Finding the biaxial strain in the (100) plane that gives AlGaIn2As4 (Pm) a chosen in-plane stress

Using CP2K 2026.2 with PBE, we search for the biaxial strain in the (100) plane at which AlGaIn2As4 (Pm) reaches an in-plane stress of 3.38 GPa, within 0.40 GPa. Calculations are available only at the following settings: -3, -1.5, +1.5 and +3 %.

The search begins at −1.5 %, where the result is −1.91 GPa. The value so far is too low. Since more stretching needs more tensile stress, the next setting should lie on the side this indicates, so we try +3 %. It gives 3.22 GPa. With this, the target of 3.38 GPa is met within the tolerance, and the search is complete.